NaBrF (I4/mmm): pressure needed for a given density

At which pressure does NaBrF (I4/mmm) have a density of 4.171 g/cm³? Tolerance 0.020 g/cm³. Runs use LDA in Quantum ESPRESSO. The available settings are 0, 1.5, 3 and 4.5 GPa. Nothing in between can be run.

At 0 GPa the value is 3.779 g/cm³. The result is too low. From physics, pressure raises the density. So the search goes to 1.5 GPa. It gives 3.926 g/cm³.

By a straight line through the last two points, the target lies at about 4.0 GPa. The run at 4.5 GPa, the closest setting available, gives 4.169 g/cm³. Close enough to 4.171 g/cm³. Search done after three runs.